We look for the strain along [001] under uniaxial stress at which HfTi2 (C2/m) has a density of 7.975 g/cm³, within 0.008 g/cm³. The runs use PET-OMat-S in UPET. Only the following settings are available for calculation: -2.4, -1.2, 0, +1.2 and +2.4 %.

The first run, at +1.2 %, gives 7.916 g/cm³. The last result is too low, and stretching a crystal usually lowers its density. Accordingly, -1.2 % is tried next. It yields 7.992 g/cm³.

The target lies between the results at -1.2 % and +1.2 %, so the next run is at 0 %, between the two. It gives 7.953 g/cm³. No setting meets the tolerance. The target 7.975 g/cm³ lies between the results for -1.2 % and 0 %, which are neighbours, but neither result is close enough. The closest is -1.2 %, with 7.992 g/cm³. A straight line between the two results reaches the target at about -0.7 %.

The complete sequence of runs is given in the following table.

| strain (%) | density (g/cm³) |
|---|---|
| 1.2 | 7.916 |
| -1.2 | 7.992 |
| 0 | 7.953 |